On the pressure required for a given mean nearest-neighbour distance of Si2GeSn3N8 (Cm)

The task is to find the pressure at which the mean nearest-neighbour distance of Si2GeSn3N8 (Cm) reaches 1.9016 Å, within 0.0010 Å. This is answered by calculations with LDA in CP2K. Only the settings 0, 2.5, 5 and 10 GPa are available for the runs.

The search begins at 5 GPa, where the result is 1.8887 Å. It is known that pressure usually brings the atoms closer together. As the value so far is too low, the next setting lies on the side this indicates, and the run at 2.5 GPa gives 1.8949 Å. The straight line through the two most recent results meets the target at roughly −0.2 GPa. At 0 GPa, the nearest setting available, the result is 1.9015 Å. The target is reached at 0 GPa, where the result is 1.9015 Å. This required three runs.